**Screening crystals of two elements for a wanted minimum direct gap**

The question here is which of 12 crystals of two elements has a minimum direct gap of 8.235 eV, within 0.200 eV. We calculate the minimum direct gap for one candidate at a time with LDA (VWN) in FLEUR MaX-R8.1. These calculations start from structures that had already been relaxed with PBE.

The mean atomic mass is already known for every candidate, as listed below.

```
candidate,structure,mean atomic mass (u)
HfO2,I4_1/amd,70
ZnSe,wurtzite,72
ZnO,wurtzite,41
SiC,zinc blende,20
ScF3,R-3c,25
GeC,zinc blende,42
ZnS,wurtzite,49
BAs,zinc blende,43
BaO,rock salt,77
BN,wurtzite,12
InF3,R-3c,43
ZnTe,wurtzite,96
```

To choose among the candidates, we lean on earlier results for crystals of two elements. In those, a higher mean atomic mass mostly came with a smaller minimum direct gap.

We start with ZnTe, which gives 0.858 eV. To bring the value up, we choose a crystal with a lower mean atomic mass, namely BN (12 u). The result is 8.109 eV. So this crystal matches within the tolerance, and the search stops here.